# Finding the pressure that gives La2AlGaO6 (P4/mmm) a chosen mean nearest-neighbour distance

Here we search for one setting. What pressure brings the mean nearest-neighbour distance of La2AlGaO6 (P4/mmm) to 2.050 Å? We accept any result within 0.001 Å. The runs use Quantum ESPRESSO with PBEsol. Our choice is limited to 0, 2.5, 5 and 7.5 GPa. Any other setting is outside what we can compute.

Run one, at 2.5 GPa, gives 2.042 Å. So far the value is too low. Since pressure usually brings the atoms closer together, the search moves to 0 GPa. That run gives 2.051 Å. That is within the tolerance, so the search ends. Between the runs, interpolation places exactly 2.050 Å near 0.28 GPa.